What biaxial strain in the (001) plane brings the volume per atom of Pd3Pt3Si2Ge (Amm2) to 14.62 Å³, within 0.01 Å³? This was settled by calculations with PBEsol, using GPAW 26.7.0. The settings at which runs are possible are limited to -2.4, -1.2, 0, +1.2 and +2.4 %.

The search was started at 0 %, where 14.45 Å³ was obtained.

It is known that stretching a crystal usually gives it more volume. With the current value too low, the search was therefore moved to +1.2 %, where 14.52 Å³ was found.

A straight line through the last two runs reaches the target at about +2.9 %. The nearest available setting, +2.4 %, was run next and gave 14.62 Å³.

This lies within the tolerance, and the search was stopped after three runs.